Finding the share of Ag replaced by Na that gives AlAg2BS4 (I-4) a target median optical transition energy

The question is at which share of Ag replaced by Na the median optical transition energy of AlAg2BS4 (I-4) reaches 8.20 eV, within 0.05 eV. I approached it with PBEsol (shifted to the DSH gap) calculations in VASP. It should be said that the calculations are restricted to 0, 25, 50, 75 and 100 %.

At 75 %, the calculation gives 8.34 eV.

That is too high, and a single run does not show which way to go, so the next run was at 100 %. It gave 8.44 eV.

Linearly, the target would be reached at about 40 %. The nearest setting available is 50 %, and it yields 8.11 eV.

The search ends without a suitable setting. The target of 8.20 eV lies between the results for 50 % and 75 %, which are neighbouring settings, but neither result falls within the tolerance. The closer of the two is 50 %, with 8.11 eV. A linear interpolation between the two results reaches the target at roughly 60 %.